At which pressure does the mean nearest-neighbour distance of In3Cu3Ag4 (Amm2) reach 2.74 Å, within 0.01 Å? I ran PBEsol calculations in SIESTA to find out. Calculations were possible at 0, 5, 10 and 20 GPa, and at no other settings.

The first calculation, at 0 GPa, gives 2.77 Å. The value so far is too high. Since pressure usually brings the atoms closer together, the next run goes to 10 GPa, which gives 2.70 Å.

Drawing a straight line through the last two results puts the target near 4.3 GPa. I ran the nearest setting, 5 GPa, and got 2.73 Å. This one is inside the tolerance, and the search ends with three runs.